Finding the share of Zn replaced by Mg that gives ZnSiN2 (Pna2_1) the wanted lattice parameter b

The aim here is to find the share of Zn replaced by Mg at which ZnSiN2 (Pna2_1) has a lattice parameter b of 6.5087 Å, within 0.0080 Å. The calculations use BLYP in SIESTA. Runs exist for 0, 25, 50, 75 and 100 % and for no other settings.

At 50 %, the first result is 6.4668 Å.

This is too low. A single run can't tell us which way to move, so the next run is at 100 %, giving 6.5492 Å.

Drawing a straight line through the last two results puts the target near 75 %. The nearest setting we can use is 75 %, with a result of 6.5064 Å.

This lands within the tolerance around the target of 6.5087 Å, so no further runs are needed.